Solution: choosing among crystals that contain hafnium by maximum zone-centre phonon frequency without LO shift

The task is to find, among 13 crystals that contain hafnium, a crystal whose maximum zone-centre phonon frequency without LO shift is 940.3 cm⁻¹ to within 30.0 cm⁻¹. The maximum zone-centre phonon frequency without LO shift is computed with PBEsol in VASP, one crystal after another. As a guide we use the mean atomic mass, known for all candidates and listed below.

```
candidate   structure  mean atomic mass (u)
HfGe5N8           I-4                    47
HfPt2          I4/mmm                   190
Hf2ZnCdO6          R3                    63
HfPbO3            R3m                    87
HfTiW2O8         Cmmm                    60
Ba2HfTiO6        P4mm                    60
CaZrHfPbO6      F-43m                    61
HfOs        CsCl type                   184
BaHf2PbO6        Pmm2                    80
HfPd2          I4/mmm                   130
ZrHfN2F2        P-4m2                    56
Mg2ZrHfO6       Fm-3m                    41
Zr2HfN3         P-3m1                    67
```

In earlier work on crystals that contain hafnium, crystals with a higher mean atomic mass mostly had a lower maximum zone-centre phonon frequency without LO shift. We rely on this trend, within crystals that contain hafnium, to pick the next candidate.

The first candidate is BaHf2PbO6, and its maximum zone-centre phonon frequency without LO shift comes out as 738.5 cm⁻¹. The result is below target, so HfGe5N8, with a lower mean atomic mass of 47 u, is next. It gives 864.5 cm⁻¹. As the value falls short of the target, the next candidate is chosen with a lower mean atomic mass. This is Mg2ZrHfO6 (41 u), which yields 928.6 cm⁻¹. The search ends here, since this is the crystal we wanted.